# Screening crystals that contain tantalum by their density

In this example we search among 12 crystals that contain tantalum. The goal is a density of 3.0 g/cm³, within 0.3 g/cm³. We run LAK calculations in VASP, one candidate after another.

Before starting, look at the mean atomic mass. The table gives it for all candidates.

\begin{tabular}{lr}
\hline
candidate & mean atomic mass (u) \\
\hline
Ta5Al2C3 (R-3m) & 99.47 \\
ScTa5 (P-62m) & 158.28 \\
Ta2NbSiC4 (P3m1) & 66.37 \\
TaB2 (I4\_1/amd) & 67.52 \\
Ta5NbSb2 (P-4m2) & 155.15 \\
NaTaO3 (Fd-3m) & 50.39 \\
TaNbSb2 (Imm2) & 129.34 \\
TaNbCN (R3m) & 74.97 \\
Li5TaS5 (C2/m) & 34.18 \\
TaW2Mo (P4/mmm) & 161.15 \\
TaGe (P2\_13) & 126.79 \\
TaNbCN (Pm) & 74.97 \\
\hline
\end{tabular}

Earlier work on crystals that contain tantalum gives us a hint. If the mean atomic mass is higher, the density is mostly higher as well. We follow this hint when choosing.

First we calculate Ta5NbSb2. The result is 13.5 g/cm³. The value lies above the target. The next candidate should have a lower mean atomic mass. Li5TaS5 has 34.18 u, and it gives 3.0 g/cm³. So this crystal matches the target of 3.0 g/cm³. We can stop the search now.